Pressure as a means of setting the lattice parameter c of CO2 (rutile)

For CO2 (rutile), the question is which pressure brings the lattice parameter c to 4.4299 Å, within 0.0090 Å. This is answered by calculations with r2SCAN+rVV10 in the unnamed code. Runs are limited to 0, 1, 2 and 4 GPa, and no intermediate settings are available.

We begin at 0 GPa, which gives 4.6022 Å. Physically, pressure usually shortens the lattice parameters. As the value so far is too high, the next run was made with 2 GPa, which yields 4.5062 Å. A linear estimate from the last two results places the target near 3.6 GPa. We therefore run at 4 GPa, the closest available setting, and obtain 4.4321 Å. The result is within the tolerance of the target value, so no further runs are needed.